Goal: a band gap of 0.210 eV, within 0.050 eV. Candidates: 10 crystals that contain indium. Method: LDA in Quantum ESPRESSO 7.5, one candidate per run.

For every candidate, we already know the mean atomic mass:

```
candidate	mean atomic mass (u)
Sc2InN3 (P-3m1)	41.1
InBN2 (P-6m2)	38.4
In4As3P (Pmm2)	89.4
YGa2InN4 (P-42m)	49.9
AlIn3As3P (R3m)	78.4
InCd2AuSe4 (I-42m)	106.6
Al2Ga2InN5 (R3m)	37.8
AlGaInSb3 (P3m1)	96.1
Al2GaInSe6 (Cm)	71.2
In3Ag2Au (Amm2)	126.2
```

Earlier results for crystals that contain indium show that a higher mean atomic mass mostly goes with a smaller band gap. This guides the choice.

The first candidate is Al2Ga2InN5. Its band gap comes out at 1.697 eV. Above the target. Next candidate: InCd2AuSe4, with a higher mean atomic mass of 106.6 u. Result: 0.000 eV. A straight line through the last two results reaches the target at a mean atomic mass near 98.1 u. The closest candidate still left is AlGaInSb3 (96.1 u), which gives 0.000 eV. Below the target. Next candidate: In4As3P, with a lower mean atomic mass of 89.4 u. Result: 0.000 eV. The result is below the target. Next: a crystal with a lower mean atomic mass, namely AlIn3As3P (78.4 u). Result: 0.218 eV. This crystal meets the target of 0.210 eV. The search ends after five runs.